**Search among sheets that contain sulfur for a given electron affinity**

Using r2SCAN+D3(BJ) in VASP, candidates from 9 sheets that contain sulfur are calculated one after another to find an electron affinity of 6.3 eV, within 0.1 eV.

Listed below is the mean nearest-neighbour distance of every candidate, as obtained in earlier calculations.

```json
[
  {"candidate": "ZrHf2Se2S4", "form": "2 layers", "mean nearest-neighbour distance (Å)": 2.56},
  {"candidate": "MoS2", "form": "4 layers", "mean nearest-neighbour distance (Å)": 2.40},
  {"candidate": "Bi2S2O", "form": "single layer", "mean nearest-neighbour distance (Å)": 2.49},
  {"candidate": "HfSnSe2S2", "form": "2 layers", "mean nearest-neighbour distance (Å)": 2.60},
  {"candidate": "Sn3Se2S4", "form": "single layer", "mean nearest-neighbour distance (Å)": 2.60},
  {"candidate": "Hf4TiSnS12", "form": "single layer", "mean nearest-neighbour distance (Å)": 2.50},
  {"candidate": "Pt2Se3S", "form": "2 layers", "mean nearest-neighbour distance (Å)": 2.45},
  {"candidate": "HfS3", "form": "single layer", "mean nearest-neighbour distance (Å)": 2.32},
  {"candidate": "SnS2", "form": "parallel, S over a deeper S", "mean nearest-neighbour distance (Å)": 2.57}
]
```

Among sheets that contain sulfur, a larger mean nearest-neighbour distance has mostly gone with a larger electron affinity in earlier results. The choice of candidates follows this trend.

First in line is Hf4TiSnS12, whose electron affinity is 5.8 eV. The value lies below the target, so the search turns to a larger mean nearest-neighbour distance and takes SnS2, at 2.57 Å. This gives 5.1 eV. The result for SnS2 moved away from the target, against the rule of thumb, so the mean nearest-neighbour distance is not all that counts. The search continues. With the result too low, HfSnSe2S2 is chosen for its larger mean nearest-neighbour distance of 2.60 Å. It yields 6.2 eV. With this result, the crystal sought has been found.